### Pressure as a route to a target density in LaFePO (P4/nmm)

For LaFePO (P4/nmm), the aim is a density of 6.84 g/cm³, within 0.03 g/cm³, and the pressure needed for it is sought through calculations with PBEsol in the unnamed plane-wave code. Runs could be performed at -2, -1, 0, 0.3, 0.7, 1.5, 3, 5, 7.5 and 10 GPa and at no other settings.

To begin with, a run at 0 GPa gives 6.36 g/cm³. The value so far was too low. Since pressure raises the density, the next run moved to 0.7 GPa, which gave 6.40 g/cm³.

A straight line through the last two runs reaches the target at about 8.40 GPa. The nearest available setting is 7.5 GPa, which gives 6.75 g/cm³. On a straight line through the two latest results, the target falls at about 9.25 GPa, and the run at 10 GPa, the nearest available setting, gives 6.86 g/cm³. The result falls within the tolerance, which concluded the search.

Listed below, in order of execution, are all the runs discussed so far.

| pressure (GPa) | density (g/cm³) |
|---|---|
| 0 | 6.36 |
| 0.7 | 6.40 |
| 7.5 | 6.75 |
| 10 | 6.86 |